Our target is a minimum direct gap of 1.318 eV for TiNiGe (half-Heusler), with a tolerance of 0.007 eV. The quantity to vary is the strain along [111] under uniaxial stress. Calculations are done with LDA in CP2K. Runs are possible only at the settings 0, +0.8, +1.6 and +2.4 %.

The first run is at 0 %. It gives 1.363 eV.

The first setting lies at the end of the range. Its value is too high. So the search continues on the one side that is left, with +1.6 %. This gives 1.269 eV.

A straight line through the last two runs reaches the target at about +0.77 %. The nearest available setting is +0.8 %. It gives 1.316 eV.

This lies within the tolerance, so we are done.